Searching crystals of space group Fmm2 for a wanted longitudinal speed of sound

The task is to find, among 8 crystals of space group Fmm2, a crystal with a longitudinal speed of sound of 7.54 km/s give or take 0.10 km/s. We work through the candidates one by one, using PET-MAD-S 1.6 in UPET 0.3.1.

For each candidate, the volume per atom is already known from earlier calculations. The values are collected in the following table.

```
candidate     volume per atom (Å³)
ScAl3Ga4P8                    21.1
Th3LaZn2                      27.2
Ag2HgSnTe2S2                  29.1
ZnCu2SnSe2S2                  21.5
Zn2AlAgSe2S2                  22.0
Sc6GaInN8                     13.2
Si9GeSn2                      23.8
Si3Sn                         24.8
```

Earlier results for crystals of space group Fmm2 show that those with a larger volume per atom mostly have a lower longitudinal speed of sound. We use this to guide the choice among the candidates.

Our first calculation is for Si3Sn, with a result of 5.75 km/s.

Too low. The next candidate should have a smaller volume per atom, so we pick ScAl3Ga4P8, with 21.1 Å³, and get 6.24 km/s.

That is too low, so next we take a crystal with a smaller volume per atom: Sc6GaInN8, whose volume per atom is 13.2 Å³. It gives 7.53 km/s.

This is the crystal we were looking for.